Here it is shown how the pressure can be found at which the mean nearest-neighbour distance of KHgCl3 (cubic perovskite) equals 2.851 Å to within 0.003 Å. Each run is a calculation with PET-MAD-S 1.6 in UPET 0.3.1. For this question, the settings at which runs can be carried out are 0, 0.5, 1 and 2 GPa, and no others.

The first run is made at 1 GPa, and a value of 2.824 Å is obtained. The result obtained so far is too low. This can be corrected by using the fact that pressure usually brings the atoms closer together. On that basis 0 GPa is chosen, giving 2.852 Å. This is within the tolerance, so the search is complete.